Which of 11 crystals that contain aluminium has a band gap of 3.8 eV, within 0.1 eV? We calculate the band gap with PBE in VASP 6.6.1, one candidate at a time.

Here are the candidates with their mean atomic mass, which is known in advance.

```json
[
  {"candidate": "TaAlSi2O8 (I-4m2)", "mean atomic mass (u)": 32.7},
  {"candidate": "ScHf3Al2Ga2 (C2/m)", "mean atomic mass (u)": 96.7},
  {"candidate": "TiNbAl4 (Amm2)", "mean atomic mass (u)": 41.5},
  {"candidate": "NbAlO4 (Imm2)", "mean atomic mass (u)": 30.6},
  {"candidate": "Al4CuIr (P4/mmm)", "mean atomic mass (u)": 60.6},
  {"candidate": "AlGaTlP3 (Imm2)", "mean atomic mass (u)": 65.7},
  {"candidate": "Ti4AlInP2 (P-6m2)", "mean atomic mass (u)": 49.4},
  {"candidate": "CrAl3Cd2S8 (R-3m)", "mean atomic mass (u)": 43.9},
  {"candidate": "Ti3Nb3Al2C4 (P-3m1)", "mean atomic mass (u)": 43.7},
  {"candidate": "GdAl2GaO6 (R3)", "mean atomic mass (u)": 37.7},
  {"candidate": "Al2Ga5BiO12 (R3)", "mean atomic mass (u)": 40.2}
]
```

For crystals that contain aluminium, a higher mean atomic mass has mostly gone together with a smaller band gap in earlier results, and this helps us decide which candidate to try.

1. The search starts with Ti3Nb3Al2C4, which gives 0.0 eV.
2. The value falls short of the target, so we go to a lower mean atomic mass. For NbAlO4 (mean atomic mass 30.6 u), the result is 3.7 eV.

With a result this close to 3.8 eV, this crystal is the answer, found after two runs.